The search looked for a shear modulus of 26.55 GPa, within 5.00 GPa, among 8 crystals of space group P4/nmm that contain vanadium. Each candidate was calculated in turn in VASP 6.6.1 at the PBEsol level.

Earlier calculations had given the formation energy for each candidate, listed in the table below.

\begin{tabular}{lr}
\hline
candidate & formation energy (eV/atom) \\
\hline
TaVN & -1.0046 \\
LaVBN & -0.8413 \\
VSiGe & -0.3606 \\
NbV & 0.0486 \\
V2Pd & -0.1913 \\
VAu & -0.0236 \\
VRuN & -0.7255 \\
TiVSi & -0.4430 \\
\hline
\end{tabular}

In earlier results for crystals of space group P4/nmm that contain vanadium, those with a higher formation energy tended to have a lower shear modulus. Candidates were chosen with this in mind.

1. VAu was calculated first. Its shear modulus was 42.75 GPa.
2. Since the value exceeded the target, the next candidate was NbV, with a higher formation energy of 0.0486 eV/atom. Its result was 27.68 GPa.

The crystal therefore met the requirement, and the search stopped here.